We search 10 films that contain cadmium for an ionisation energy of 5.59 eV, within 0.09 eV, and calculate the ionisation energy for one candidate at a time with PBEsol in VASP. Earlier calculations supply the mean nearest-neighbour distance for all candidates, and I list them here.

| candidate | crystal structure | film | mean nearest-neighbour distance (Å) |
|---|---|---|---|
| ZnCdTe2(11-20) | R3m | 4.4 Å | 2.6119 |
| MgCd2Te2Se(11-20) | P3m1 | 6.7 Å | 2.6622 |
| CdCl2(001) | Pnnm | 5.8 Å | 2.4343 |
| CdSnTeSe(11-20) | R3m | 4.3 Å | 2.6683 |
| Cd2As2O7(110) | C2/m | 16.4 Å | 1.8023 |
| MgZn2CdS4(010) | Cm | 5.9 Å | 2.3190 |
| CdHg2Te3(11-20) | P3m1 | 4.6 Å | 2.7439 |
| Na2CdSnS4(001) | I-42m | 13.1 Å | 2.5552 |
| CdSe2O5(001) | C2/c | 10.4 Å | 1.7754 |
| MgZn3CdSe5(100) | Imm2 | 6.1 Å | 2.4486 |

The choice follows a trend from earlier results. In films that contain cadmium, the ionisation energy is mostly lower when the mean nearest-neighbour distance is larger. Our first calculation treats Cd2As2O7(110) and gives an ionisation energy of 7.26 eV. With the result above the target, we turn to a larger mean nearest-neighbour distance. The candidate MgZn3CdSe5(100) has a mean nearest-neighbour distance of 2.4486 Å and gives 5.59 eV. The result falls within the tolerance, so this is the crystal the search is after.